Screening crystals of space group P3m1 for a chosen effective hole mass

Among 9 crystals of space group P3m1, I searched for one with an effective hole mass within 0.1 mₑ of 1.3 mₑ, calculating the candidates one at a time with LDA in VASP 6.6.1. For each candidate, the band gap is already known from earlier calculations. I collect these values in the following table.

| candidate | band gap (eV) |
|---|---|
| ScAlInN3 | 1.6 |
| B6Sb5As | 0.7 |
| YAgSe2 | 1.5 |
| Mg3Te2Se | 1.8 |
| YAlO3 | 3.1 |
| Zn2TeSe | 0.4 |
| Al6Sb5As | 0.4 |
| Al6As5P | 1.3 |
| Hf3SnO8 | 3.9 |

Among crystals of space group P3m1, earlier results show that those with a larger band gap mostly have a larger effective hole mass. I used this to guide the choice.

1. A first run for Zn2TeSe gives 0.2 mₑ.
2. The result lies below the target, so the next candidate was YAlO3, with a larger band gap of 3.1 eV. Its result is 1.3 mₑ.

This crystal is the one I was looking for.